A search among crystals of space group P6_3/mmc for a chosen maximum zone-centre phonon frequency without LO shift

Of 10 crystals of space group P6_3/mmc, the aim was to identify one with a maximum zone-centre phonon frequency without LO shift of 257 cm⁻¹, to within 20 cm⁻¹. The maximum zone-centre phonon frequency without LO shift was obtained with PBEsol in SIESTA 5.4.2, candidate by candidate. Earlier calculations had provided the volume per atom for every candidate. These values are given in the following table.

| candidate | volume per atom (Å³) |
|---|---|
| ScInO3 | 12.9 |
| Al | 16.3 |
| Nb2PbC | 16.3 |
| YCrGe3 | 17.6 |
| K2AgAs | 27.8 |
| Cu | 11.3 |
| ScN | 13.2 |
| GaAuO2 | 12.1 |
| Ag | 16.8 |
| ScAuSn | 20.3 |

In selecting candidates, I relied on the trend found earlier for crystals of space group P6_3/mmc: those with a larger volume per atom mostly showed a lower maximum zone-centre phonon frequency without LO shift.

1. The calculation for ScN, the first candidate, gave 506 cm⁻¹.
2. As the result lay above the target, YCrGe3 was taken next for its larger volume per atom of 17.6 Å³, and it gave 342 cm⁻¹.
3. The last two results, joined by a straight line, pointed to a volume per atom of about 19.9 Å³. The nearest remaining candidate, ScAuSn with 20.3 Å³, gave 244 cm⁻¹.

This crystal met the target within the tolerance, which concluded the search after three runs.